Matching a wanted density within crystals of four elements

Which of these 9 crystals of four elements comes to a density of 5.944 g/cm³, within 0.300 g/cm³? Each is calculated in turn with PBE using VASP. Each candidate's mean atomic mass is already available, as listed here.

\begin{tabular}{lr}
\hline
candidate & mean atomic mass (u) \\
\hline
TiV2CrO8 (C2/m) & 27 \\
Cu2Au4Pd3Sb3 (P3m1) & 133 \\
TaCrS2O2 (Cmmm) & 55 \\
CrInFeO4 (R3m) & 41 \\
Cs2Zn3N2O (P6/mmm) & 63 \\
Ti2CoNiSi2 (P2\_1/m) & 45 \\
Zr4AlCdC2 (P-6m2) & 66 \\
HfTiV2S8 (Cmm2) & 49 \\
Pt2Ir2Si3Ge (Pm) & 116 \\
\hline
\end{tabular}

For crystals of four elements, previous calculations show a trend: the mean atomic mass and the density mostly rise together. A higher mean atomic mass therefore suggests a higher density.

1. First comes Cu2Au4Pd3Sb3, whose density is 10.526 g/cm³.
2. To lower the result, we choose Zr4AlCdC2, whose mean atomic mass of 66 u is lower. The calculation gives 6.101 g/cm³.

The search stops here, since this crystal meets the requirement. It took two runs.